The target is a substitution energy of 1.222 eV, within 0.070 eV, and the candidates are 10 point defects in crystals that contain aluminium. Calculations with PET-OMat-S in UPET 0.3.1 are run for one of them at a time.

The following table lists the change in volume per atom for each candidate, taken from earlier calculations.

```
candidate   crystal structure                                                             defect  change in volume (%)
Al3CuPt                 P-3m1                                         Co-doped, cell of 30 atoms                  0.04
Al5In3P8                   Cm                                         Sb-doped, cell of 32 atoms                  2.32
AlAg6Sn                  Pmm2                                         Cu-doped, cell of 32 atoms                 −0.97
Al5SbAs4                  R3m                                         Ge-doped, cell of 40 atoms                  0.33
Al2GaIn3N6               P3m1                                         Sc-doped, cell of 36 atoms                 −0.61
Al6AsP5                    Cm                                          S-doped, cell of 36 atoms                 −0.35
GaAl3N4                 P-42m  Pb-doped, −3% biaxial strain in the (001) plane, cell of 32 atoms                  1.64
AlAs                 wurtzite                                         Sn-doped, cell of 48 atoms                  1.01
AlIn2Sb3                I-4m2                                         Cd-doped, cell of 30 atoms                  0.97
Ti2AlC               P6_3/mmc                                         Ta-doped, cell of 32 atoms                  0.34
```

In earlier results for point defects in crystals that contain aluminium, the change in volume per atom and the substitution energy mostly rise together: a larger change in volume per atom tends to come with a higher substitution energy. This informs which candidate we take.

We start with Sc-doped Al2GaIn3N6, which gives −3.518 eV.

Too low. The next candidate, Pb-doped GaAl3N4, has a larger change in volume per atom of 1.64 % and gives 4.534 eV.

The straight line through the two most recent results meets the target at a change in volume per atom near 0.71 %. So Cd-doped AlIn2Sb3 is next, at 0.97 %, and it gives 0.291 eV.

Treating the last two results as lying on a straight line, we expect the target near a change in volume per atom of 1.12 %. We take Sn-doped AlAs, whose change in volume per atom of 1.01 % is closest, and get 1.224 eV.

This is the crystal we were looking for, and the search ends here.